For TaNb5P6 (Imm2), find the biaxial strain in the (010) plane at which the in-plane stress comes to -6.956 GPa within 0.700 GPa. Each run is a calculation with PET-OMAD-S in UPET 0.3.1. Results can be obtained for -2.4, -1.2, +1.2 and +2.4 %, and for no other settings.

The first run, at -1.2 %, gives -3.328 GPa. Here the value is too high. It is known that more stretching needs more tensile stress, so -2.4 % is chosen next. The run gives -7.088 GPa. The search therefore ends here, after two runs, with a result close enough to -6.956 GPa. By interpolation, the setting for exactly -6.956 GPa is about -2.36 %.